Task: search 9 films that contain arsenic for an electron affinity of 2.9 eV within 0.1 eV, running WC in GPAW for one candidate at a time. Structures: relaxed with PBEsol before the calculations reported here. Start from band gap, known for each candidate from earlier calculations.

```
candidate         crystal structure                     film  band gap (eV)
Ga2AsN(11-20)                     –   7 Å, As at the surface          0.630
Ga3InSbAs3(010)                  Cm                   10.4 Å          0.627
Ga3As2P(100)                 Pmn2_1                    7.9 Å          1.010
Ga4SbAsN2(11-20)                  –   7 Å, Sb at the surface          0.568
GaInAsP(010)                     Pm                   18.3 Å          0.912
In2AsN(11-20)                   R3m                    3.9 Å          1.482
B3AsP2(110)                       –  10 Å, As at the surface          0.432
GaBSbAs(11-20)                  R3m                    7.7 Å          0.558
AgAsO2(001)                      C2                   18.9 Å          2.243
```

Earlier results for films that contain arsenic show band gap and electron affinity mostly moving in opposite directions: a larger band gap, a smaller electron affinity. The next candidate is chosen accordingly.

1. The first candidate is B3AsP2(110), with an electron affinity of 4.8 eV.
2. The result is above the target, so we move to a larger band gap and take AgAsO2(001), at 2.243 eV. Result: 2.9 eV.

This is the one looked for. It agrees with 2.9 eV within the tolerance.